Using PBEsol in Quantum ESPRESSO, we search for the strain along [100] under uniaxial stress at which the volume per atom of Si2GeSnO8 (Cmm2) equals 9.398 Å³, give or take 0.020 Å³. Calculations are available only at 0, +1.2, +2.4 and +3.6 %, so the answer has to be one of these settings.

We begin at 0 % and obtain 9.263 Å³. Because stretching a crystal usually gives it more volume and the current value is too low, the search moves to +2.4 %. The result there is 9.439 Å³. The results at 0 % and +2.4 % bracket the target. A run at +1.2 %, between them, yields 9.352 Å³. So the search ends without a match. Between +1.2 % and +2.4 % the result passes through 9.398 Å³, but neither setting lands within the tolerance. The nearer is +2.4 % (9.439 Å³). Interpolating linearly, the target would be met at about +1.8 %.